The aim is to find the share of O replaced by P at which ZrHfTi2O8 (Cmm2) has a lattice parameter b of 7.17 Å, within 0.06 Å. Each run is a SevenNet-0+D3(BJ) calculation in SevenNet. The search is limited to the settings 0, 3.12, 6.25 and 12.5 %, since runs are possible there and nowhere else.

A first run at 0 % gives 6.71 Å. An end setting was tried first, and the value it gave lies below the target. The remaining candidates are therefore all on one side. 3.12 % is next and yields 6.93 Å.

A straight line through the last two runs reaches the target at about 6.5 %. The nearest available setting is 6.25 %, which gives 7.18 Å. This is within the tolerance, and the search ends after three runs.